## Dependence of the volume per atom of NbPt4W6Mo (Pm) on the biaxial strain in the (010) plane

Calculations with SevenNet-l3i5, performed in SevenNet 0.13.0, are used to find the biaxial strain in the (010) plane at which NbPt4W6Mo (Pm) has a volume per atom of 16.24 Å³, allowing a deviation of 0.02 Å³. Calculations are available only at the settings -1, 0, +1 and +2 %.

The initial run is made at 0 % and gives 16.08 Å³. At this stage the value was too low. It is known that stretching a crystal usually gives it more volume. The search therefore turned to +1 %, and the result was 16.23 Å³. That result is within the tolerance, and the search is complete after two runs.